Using GFN1-xTB in tblite 0.8.0, we determine at which biaxial strain in its plane the mean nearest-neighbour distance of PtSe2 (single layer) comes to 2.5440 Å, within 0.0010 Å. The runs were limited to -2, -1, 0, +1 and +2 %, and any answer has to be chosen from among these settings.

The first run, at −2 %, gives 2.5283 Å. Because stretching a crystal usually moves its atoms apart, a result that is too low tells us which side to search on. The next run uses −1 % and gives 2.5330 Å. The last two results, joined by a straight line, reach the target at about +1.3 %. Taking the nearest available setting, +1 %, gives 2.5445 Å. The value is within the tolerance, which completes the search after three runs.